The aim is a volume per atom of 22.4 Å³ for InSe (rock salt), within 0.1 Å³. The share of Se replaced by S required is searched for with r2SCAN in the unnamed code. No settings other than 0, 25, 50, 75 and 100 % were considered in the runs.

The first calculation, at 75 %, results in 23.2 Å³.

Too high a value is obtained, so a second run is made at 50 % to establish the direction. The result is 23.9 Å³.

Since the last step was in the wrong direction, the next run is made at 100 %, on the other side. This yields 22.4 Å³.

The target is thus met within the tolerance after three runs.

Each run described above is listed in the table, in order of execution.

| share replaced (%) | volume per atom (Å³) |
|---|---|
| 75 | 23.2 |
| 50 | 23.9 |
| 100 | 22.4 |